Of 10 crystals of space group Cmce, one was sought with a formation energy of −2.98 eV/atom, within 0.10 eV/atom. The formation energy was calculated candidate by candidate, using PBEsol in GPAW. Values of volume per atom from earlier calculations, one per candidate:

```
candidate    volume per atom (Å³)
WBi2O6                     13.355
Ba2PtH6                    13.806
Na2Te3                     30.258
Rb2CuBr2Cl2                29.372
MgHfO3                     12.029
CoGe2                      14.060
Y2WO6                      12.758
Ag2AuBi2                   22.609
CoSi2                      12.277
Cu3AgO2                    13.906
```

Earlier results for crystals of space group Cmce showed that those with a larger volume per atom mostly had a higher formation energy. This guided the choice of candidates.

Started with MgHfO3, which gave −3.14 eV/atom. The last result was below the target. Next was Y2WO6, chosen for its larger volume per atom of 12.758 Å³, and it gave −3.00 eV/atom. That matched the target of −2.98 eV/atom within the tolerance, and the search among crystals stopped here.